The aim is to find the biaxial strain in the (010) plane at which the minimum direct gap of AlInB2N4 (Pm) reaches 0.76 eV, within 0.03 eV. Calculations with PBE in SIESTA are used to answer this. For the relaxation of the structures, which was done first, r2SCAN was used. Runs can be carried out at 0, +1, +2 and +3 %, and at no other settings.

The first run, at 0 %, gives 0.99 eV.

Because the opening run at the extreme end of the range already produced a value above the target, the search could move in one direction only. At +1 % the result was 0.77 eV.

This lies within the tolerance, and the search ends.